This study searches for the number of layers that brings the ionisation energy of PtS2 (CdI2 type) to 6.17 eV, to within 0.05 eV, using PBE calculations in PySCF. The geometries of the crystals come from an earlier relaxation with PBE+D3(BJ). Runs can be performed at 1, 2, 3 and 4 layers, and at no settings in between.

At 3 layers, the first calculation gives a value of 5.22 eV. As the result is too low and the direction of change is not yet known, we try 2 layers next and obtain 5.35 eV. The last step brought the value closer but not far enough, so 1 layer is tried next, with a result of 6.16 eV. This is within the tolerance of the target, so the search ends here.